Here we have 8 crystals of space group Fmm2, and we look for one with a band gap of 2.759 eV, within 0.050 eV. The band gap is calculated for one candidate at a time with LDA in SIESTA. The crystal structures themselves come from an earlier relaxation with PBE+D3(BJ), a separate method.

Before we start, the table shows the known mean atomic mass of every candidate.

```
candidate,mean atomic mass (u)
AlB4N5,14.0
Cu2SiP2Cl2,41.1
Cu2PbP2Cl2,66.7
Cu2SnP2Cl2,54.1
TiCu2P2Cl2,44.0
AlB4As5,44.5
AlB4P5,22.5
Zr2TiSnN4Cl4,45.6
```

We can use a trend seen in earlier results for crystals of space group Fmm2. Those with a higher mean atomic mass mostly have a smaller band gap, which tells us where to look.

First we calculate AlB4As5 and get a band gap of 0.000 eV. We are below the target, which points to a lower mean atomic mass. The next candidate is AlB4N5, with a mean atomic mass of 14.0 u, and it gives 2.735 eV. That is the crystal we wanted. The search ends here.